Finding the pressure at which AlRu (CsCl type) reaches a set volume per atom

For AlRu (CsCl type), find the pressure at which the volume per atom comes to 13.32 Å³ within 0.03 Å³. Each run is a calculation with PBEsol in the unnamed code. Results can be obtained for -2, -1, 0, 0.3, 0.7, 1.5, 3, 4.5, 10, 15, 22.5 and 30 GPa, and for no other settings.

The first run, at 0 GPa, gives 13.18 Å³. Here the value is too low. It is known that pressure lowers the volume per atom, so -1 GPa is chosen next. The run gives 13.24 Å³. Next comes -2 GPa, the available setting nearest to -2.33 GPa, where a straight line through the last two runs reaches the target. It gives 13.31 Å³. The search therefore ends here, after three runs, with a result close enough to 13.32 Å³.